## TiNi (P4/nmm): finding the right biaxial strain in the (001) plane for a target volume per atom

What biaxial strain in the (001) plane puts the volume per atom of TiNi (P4/nmm) at 13.526 Å³? Within 0.020 Å³ is good enough. We try settings one by one with PET-OMAD-S in UPET 0.3.1. We can't pick any setting we like. We can run at 0, +1, +2 and +3 %, and only there.

We start at +2 %. That gives 13.369 Å³. The last value was too low. We know stretching a crystal usually gives it more volume. That tells us the side to search. +3 % is next, and it gives 13.512 Å³. That is within the tolerance. We stop here.